**Searching over the pressure for a wanted lattice parameter a of Cs2PbF6 (Fm-3m)**

Our goal is a lattice parameter a of 9.1351 Å for Cs2PbF6 (Fm-3m), within 0.0200 Å, and the setting we can change is the pressure. We find it by running PET-OMAD-S calculations in UPET 0.3.1. The settings available to us are limited to 0, 0.5, 1 and 2 GPa, so the search has to stay within these values.

As a starting point we choose 0 GPa, and the calculation gives 9.2415 Å. At this point the result is too high. Here a basic fact helps us: pressure usually shortens the lattice parameters. Following it, we choose 0.5 GPa for the next run and obtain 9.1317 Å. This is within the tolerance, so we stop. In total the search needed two runs.